Among 13 tin-doped crystals that contain arsenic, the search looks for one with a substitution energy of 1.17 eV, within 0.09 eV. Each candidate is calculated separately with PET-OMat-S+D3(BJ) in UPET 0.3.1.

Earlier calculations give the change in volume per atom of each candidate, listed below.

| candidate | crystal structure | defect | change in volume (%) |
|---|---|---|---|
| AlCdAsSe | R3m | Sn-doped, cell of 28 atoms | 2.38 |
| Ta2Nb2AsP3 | C2 | Sn-doped, cell of 32 atoms | 1.45 |
| Al2InAs3 | P3m1 | Sn-doped, −1% biaxial strain in the (0001) plane, cell of 24 atoms | 1.30 |
| AlGa4As5 | I-4 | Sn-doped, cell of 40 atoms | 1.40 |
| Ga3InAs4 | Amm2 | Sn-doped, cell of 32 atoms | 0.34 |
| Al3SbAs2 | P3m1 | Sn-doped, cell of 24 atoms | 2.29 |
| AlGa5As3P3 | Cm | Sn-doped, cell of 36 atoms | 1.58 |
| Al3SbAsP | P3m1 | Sn-doped, cell of 24 atoms | 3.19 |
| Al3Sb2As | P3m1 | Sn-doped, cell of 36 atoms | 0.09 |
| KNa2AsO4 | I-42m | Sn-doped, cell of 32 atoms | 3.39 |
| Al2Ga4Sb5As | P3m1 | Sn-doped, cell of 48 atoms | 0.07 |
| B2SbAs | R3m | Sn-doped, cell of 28 atoms | 0.09 |
| Al5As2P3 | R3m | Sn-doped, cell of 40 atoms | 1.24 |

In tin-doped crystals that contain arsenic, the substitution energy is mostly higher when the change in volume per atom is larger, as earlier results show. The search uses this trend to pick candidates.

The first run, for Sn-doped AlCdAsSe, yields a substitution energy of 1.30 eV. The result lies above the target. Next is Sn-doped Al3SbAs2, whose change in volume per atom of 2.29 % is smaller, and the calculation gives 1.83 eV. For Sn-doped Al3SbAs2, the result moved the wrong way. The change in volume per atom is therefore not the only factor, and the search continues. With the value too high, Sn-doped Al2InAs3 follows, with a smaller change in volume per atom of 1.30 %. It yields 1.13 eV. The target is met by Sn-doped Al2InAs3, at 1.13 eV, after three runs.